## Which of the crystals that contain lutetium has the band gap we want

Out of 12 crystals that contain lutetium, we want the one with a band gap of 3.2 eV, give or take 0.1 eV. Each candidate gets its own PBEsol run in GPAW 26.7.0.

First, the formation energy of each candidate. These come from earlier calculations.

```
candidate            formation energy (eV/atom)
La2LuYO6 (P3m1)                           −3.48
LuFe2B2C (I4/mmm)                         −0.40
Lu2S3 (R-3c)                              −2.04
Rb2LuYMg8Sb8 (C2/m)                       −0.55
SrLuCuS3 (Cmcm)                           −1.73
LuW6Sn6 (P6/mmm)                           0.12
LaLuTaAsO8 (Cm)                           −2.70
CsLuS2 (R-3m)                             −1.86
Lu2MgO4 (I4/mmm)                          −3.05
LuNbS4 (I4_1/a)                           −1.21
LuAl3 (P6_3/mmc)                          −0.40
LuAlO3 (R-3c)                             −3.07
```

Here is a useful trend. Among crystals that contain lutetium, when the formation energy is higher, the band gap is mostly smaller. Earlier results show this. We follow it.

Let's begin with CsLuS2. We get 1.8 eV.

Below target. Next is LuAlO3, whose formation energy is lower, at −3.07 eV/atom. We get 3.2 eV.

That does it. The value for LuAlO3 is 3.2 eV, within range of 3.2 eV.